Which of 16 crystals of space group F-43m has a formation energy of -0.8025 eV/atom, within 0.0400 eV/atom? Candidates are calculated one after another with PET-OMat-S in UPET.

Earlier calculations give the following values of volume per atom for the candidates.

| candidate | volume per atom (Å³) |
|---|---|
| CoNiCuRu | 12.0 |
| TiNiWMo | 14.7 |
| CsRbPtCl6 | 31.4 |
| GdScIr4 | 17.6 |
| AlCoNiRu | 12.3 |
| YMgInAu | 22.4 |
| InCu2Ag | 15.9 |
| NbCo4W | 12.3 |
| Fe2CoGe | 11.7 |
| ZrNi4Sn | 13.8 |
| Ti2CoSi | 13.6 |
| Mn2CoSi | 11.1 |
| MnNiRhGe | 13.2 |
| AlNiRu2 | 13.3 |
| LaGdPd4 | 19.8 |
| Li2CuPb | 16.8 |

The choice is guided by a trend seen in earlier results for crystals of space group F-43m: as the volume per atom rises, the formation energy mostly falls.

AlCoNiRu is calculated first, giving -0.1733 eV/atom. The result is too high. LaGdPd4, whose volume per atom is larger at 19.8 Å³, follows and gives -0.8040 eV/atom. The search among the crystals ends here, since this one fulfils the condition.